## Solution sheet: strain along [001] under uniaxial stress and the uniaxial stress of Ni2Pd2Si3Ge (Pm)

We look for the strain along [001] under uniaxial stress that brings the uniaxial stress of Ni2Pd2Si3Ge (Pm) to 0.917 GPa. A deviation of 0.200 GPa is allowed. The method is PBE, in VASP 6.6.1. Runs are possible only at -1.5, -0.75, +0.75 and +1.5 %.

At −0.75 %, the first run gives −0.832 GPa. The current value is too low. Physics tells us that more stretching needs more tensile stress. This points to +0.75 %, which gives 0.871 GPa. That is close enough. The search took two runs.